Which pressure yields the wanted lattice parameter b in ZrIr2MoSi2 (Pmc2_1)

The goal is the pressure at which ZrIr2MoSi2 (Pmc2_1) has a lattice parameter b of 7.3120 Å, to within 0.0030 Å. Each run uses PBE in SIESTA. The choice of setting is limited to 0, 2, 4 and 8 GPa.

The first setting tried is 0 GPa. It yields 7.3271 Å. So far the result is too high. We know that pressure usually shortens the lattice parameters. That points to 4 GPa, which gives 7.2944 Å. By a linear estimate, the target lies at about 1.8 GPa. The closest available setting is 2 GPa, and it gives 7.3107 Å. This meets the target, 7.3120 Å, within the tolerance. The search took three runs.